Here we have 14 crystals that contain germanium, and we want the one whose effective electron mass is 0.391 mₑ, give or take 0.030 mₑ. The effective electron mass of each candidate gets calculated with optB88-vdW in CP2K, one after the other. The table below lists the minimum direct gap of each candidate, known from earlier calculations.

```
candidate	structure	minimum direct gap (eV)
Ti3GeO8	P2/m	1.54
Ge3SnO8	P2	1.11
Ge3PbSe2S2	Imm2	0.76
GeO2	P6_222	3.02
Si2GeO6	C222	4.54
GeSn3O8	P2/m	0.42
Ti3GeO8	P3m1	3.43
Au2GeS3	Cc	0.31
SrGeCl4	P4/nmm	3.31
Ba3GeS4	Pm-3m	1.45
SiGe3SnPbN8	Pm	0.73
Sc2Ge2Te5	P-3m1	0.88
GeSn3Se3S5	Pm	0.42
Si3GeO8	P2/m	3.46
```

So for crystals that contain germanium, earlier results say the minimum direct gap and the effective electron mass mostly rise together. A larger minimum direct gap tends to mean a larger effective electron mass, and we pick on that basis.

The search opens with GeSn3O8, with an effective electron mass of 0.138 mₑ. The result lies below the target. The next candidate therefore has a larger minimum direct gap, namely Ba3GeS4 at 1.45 eV, and gives 0.228 mₑ. From a straight line through the last two results, we'd want a minimum direct gap around 3.32 eV. That points to SrGeCl4 (3.31 eV), with a result of 0.600 mₑ. The value is too high. A crystal with a smaller minimum direct gap is taken next, GeO2 (3.02 eV), and gives 0.382 mₑ. This is the crystal that meets 0.391 mₑ, and we stop.